It is asked which of 12 crystals of space group R-3c has a band gap of 1.42 eV, within 0.20 eV. The band gap is calculated with LDA in CP2K for one candidate at a time. All calculations were performed on structures that had been relaxed with r2SCAN beforehand. The table below lists the known mean atomic mass of each candidate.

```
candidate,mean atomic mass (u)
LaCrSe3,86
MnCO3,23
In2Se3,93
TlBO3,53
CdCO3,34
LaFeO3,49
CaCO3,20
AlF3,21
LaCoO3,49
LaCrO3,48
InBO3,35
NiF3,29
```

The selection makes use of the observation, from earlier results for crystals of space group R-3c, that a higher mean atomic mass is mostly accompanied by a smaller band gap.

The calculation is first performed for In2Se3, yielding a band gap of 0.00 eV. To raise the result, a crystal with a lower mean atomic mass is required, and LaCrSe3, with 86 u, is selected. It gives 0.00 eV. This result is too low, so a crystal with a lower mean atomic mass is taken next: TlBO3, with a mean atomic mass of 53 u. It gives 0.66 eV. The value is too low. The next candidate is therefore LaCrO3, whose mean atomic mass is lower, at 48 u, and for which 1.29 eV is obtained. With this, the crystal that was sought has been found.